The target is a density of 5.638 g/cm³ for CsYHgSe3 (Cmcm), to within 0.040 g/cm³. Runs with r2SCAN in VASP 6.6.1 at different values of the share of Se replaced by S are used to locate it. We were able to run the calculations at 0, 16.7, 50, 83.3 and 100 %, and at no other settings.

A first calculation at 83.3 % gives a value of 5.053 g/cm³. Because the value lies below the target and the direction is not yet known, we add a run at 16.7 %. It yields 5.616 g/cm³. This is within the tolerance, and the search ends with two runs in total.